Among 14 crystals of four elements, we look for one with a minimum direct gap of 3.365 eV, within 0.100 eV, calculating the minimum direct gap with GLLB-SC in GPAW for one candidate at a time. The crystal structures had been relaxed with r2SCAN before these calculations. For guidance we list the known mean atomic mass of each candidate:

```
candidate    structure  mean atomic mass (u)
SnPbI2F2          P4mm                 103.0
Zn3PbTe2Se2         Pm                 102.1
Cs2AgSbBr6       Fm-3m                  97.5
MgCdHg2Se4        Pmm2                 106.7
MgCdSeS           P3m1                  61.9
Rb2KAsF6         Fm-3m                  39.9
Sc2AlInN4         C2/m                  36.0
NbCu3Se2S2        Cmm2                  63.2
Mg2ScNbO6       P4/mmm                  28.2
RbIn2AgBr8         P-1                  88.5
K2AgSbCl6        Fm-3m                  52.1
ZrIn2PbO6          R32                  62.4
Cd4TeSe2S         P3m1                  95.9
BaAg2SnS4         I222                  75.0
```

For crystals of four elements, earlier results indicate that the minimum direct gap is mostly smaller where the mean atomic mass is higher. We rely on this when choosing candidates. The first candidate is Cd4TeSe2S, with a minimum direct gap of 0.590 eV. Since the value is too low, the next candidate should have a lower mean atomic mass. We chose K2AgSbCl6, with 52.1 u, and found 3.325 eV. This is close enough to 3.365 eV to satisfy the tolerance, and we take this crystal as the result.